**Crystals that contain strontium screened for a given formation energy**

Which of 10 crystals that contain strontium has a formation energy of -2.60 eV/atom, within 0.10 eV/atom? Candidates were calculated one at a time with PBE in GPAW 26.7.0.

Earlier calculations had already given the volume per atom of every candidate. These values are listed below.

```
candidate            volume per atom (Å³)
Sr2ZrHfS6 (P-3m1)                    25.0
Sr2ZrPbO6 (C2/m)                     14.6
Sr2CuCBr (P4/mmm)                    23.6
SrCaTiSnO6 (I-4)                     12.6
SrNb2SnO6 (P4/mmm)                   13.4
BaSrTi2O6 (Fm-3m)                    12.7
BaSrHf2O6 (Cmmm)                     14.6
BaSrPt10 (P6/mmm)                    19.5
Sr2TiPbO6 (I4/m)                     13.6
Rb2SrPbBr6 (P2_1/c)                  40.0
```

Previous results for crystals that contain strontium indicated that the formation energy mostly rose with the volume per atom, those with a larger volume per atom having a higher formation energy. The search followed this.

1. Rb2SrPbBr6 came first and gave a formation energy of -1.75 eV/atom.
2. Too high, so the search moved to a smaller volume per atom, choosing Sr2ZrHfS6 at 25.0 Å³. It gave -1.68 eV/atom.
3. With Sr2ZrHfS6, the result moved away from the target despite its volume per atom. The rule of thumb did not hold here, and the search went on. Since the value exceeded the target, Sr2ZrPbO6, with its smaller volume per atom of 14.6 Å³, was taken next, giving -2.50 eV/atom.

The crystal sought had been found, after three runs.